Among 12 crystals of space group C2/c, I looked for a band gap of 2.6 eV to within 0.2 eV, calculating one candidate at a time with HSE06@PBE in GPAW. All structures were first relaxed with r2SCAN, and the calculations start from those. I started from the known mean atomic mass of each candidate:

```
candidate,mean atomic mass (u)
NaMgBO3,17.68
Cd2P3I,74.11
YTaS4,66.35
Cd2As3I,96.08
YTaO4,55.64
CsGaS2,66.69
ZnSi2SnO6,33.63
K2As4S7,46.33
Mg3Al2N4,20.32
Ag3AsS3,70.67
YNbO4,40.97
CdSi2SnO6,38.33
```

In earlier results for crystals of space group C2/c, a higher mean atomic mass is mostly paired with a smaller band gap. I used that pattern to decide which candidate to try.

1. I started with CdSi2SnO6, which gives 4.1 eV.
2. Since the value is too high, I chose YTaO4, with a mean atomic mass of 55.64 u, which is higher. The result is 6.0 eV.
3. The result for YTaO4 moved away from the target, against the rule of thumb, so the mean atomic mass is not all that counts. I carried on with the search. Since the value is too high, I chose Cd2As3I, with a mean atomic mass of 96.08 u, which is higher. The result is 1.3 eV.
4. The result is below the target, so I picked Cd2P3I, whose mean atomic mass is lower at 74.11 u. It gives 1.7 eV.
5. The value is too low, so the next candidate has a lower mean atomic mass: CsGaS2, at 66.69 u, giving 4.3 eV.
6. By a straight line through the last two points, the target should lie at a mean atomic mass near 71.54 u. I chose Ag3AsS3 (70.67 u) and got 2.7 eV.

That meets the target of 2.6 eV, so this crystal is the one.